The aim was to find which of 8 crystals that contain bromine had a maximum zone-centre phonon frequency without LO shift of 275.70 cm⁻¹, within 6.00 cm⁻¹. The maximum zone-centre phonon frequency without LO shift was calculated with PBE in the unnamed plane-wave code for one candidate at a time. Previously calculated values of the volume per atom for the candidates were as follows.

```
candidate                   volume per atom (Å³)
Cs3Na2Br5 (I4/mmm)                        42.813
CsSnBr3 (cubic perovskite)                41.290
Ag3Br2F (P-3m1)                           21.142
Ca2BrCl3 (P-6m2)                          35.855
K2SnBr6 (Fm-3m)                           35.517
Li3AgBrCl3 (I4mm)                         20.438
Cs2ZrBr2F4 (P4/mmm)                       27.976
Cd2BrCl3 (P-6m2)                          31.844
```

Earlier results for crystals that contain bromine showed that those with a larger volume per atom mostly had a lower maximum zone-centre phonon frequency without LO shift, and this guided the choice of candidates. The first calculation, for Cs3Na2Br5, yielded 144.36 cm⁻¹. As the value fell short of the target, the next candidate was K2SnBr6, whose volume per atom was smaller at 35.517 Å³. The result was 202.11 cm⁻¹. A linear estimate based on the last two results gave a volume per atom of about 26.220 Å³. The candidate Cs2ZrBr2F4, with 27.976 Å³, was closest and resulted in 553.98 cm⁻¹. Being too high, the result led to the choice of Cd2BrCl3, a crystal with a larger volume per atom of 31.844 Å³, which yielded 275.89 cm⁻¹. The value agreed with the target of 275.70 cm⁻¹, so this crystal was taken as the one sought.